At which strain along [0001] under uniaxial stress does the density of W2N3 (P6_3/mmc) reach 11.95 g/cm³, within 0.02 g/cm³? Calculations with r2SCAN+D3(BJ) in the unnamed code should answer this. Only a fixed set of settings can be run here: 0, +1.2, +2.4 and +3.6 %.

We start at +3.6 % and get 11.82 g/cm³. The value so far is too low. Since stretching a crystal usually lowers its density, the next setting to try is +2.4 %. It gives 11.96 g/cm³. That matches 11.95 g/cm³ within the tolerance, so no more runs are needed.